**On the choice of biaxial strain in the (001) plane that gives Hf6C5 (C2/m) a desired density**

This section follows a search for the biaxial strain in the (001) plane that gives Hf6C5 (C2/m) a density of 12.1 g/cm³, within 0.1 g/cm³, the density being calculated with PET-MAD-S 1.6 in UPET. Runs are possible at no settings other than 0, +0.8, +1.6 and +2.4 %, so the question can be answered only to within the spacing of this set.

We begin at 0 %, where the calculation gives 12.6 g/cm³. It is known that stretching a crystal usually lowers its density. With the current value too high, this fixes the side on which the search must continue, and the run with +0.8 % returned 12.4 g/cm³. The change was in the right direction but fell short, and a run at +2.4 %, further along, gives 12.1 g/cm³. The value is within the tolerance, so the search stops at this point.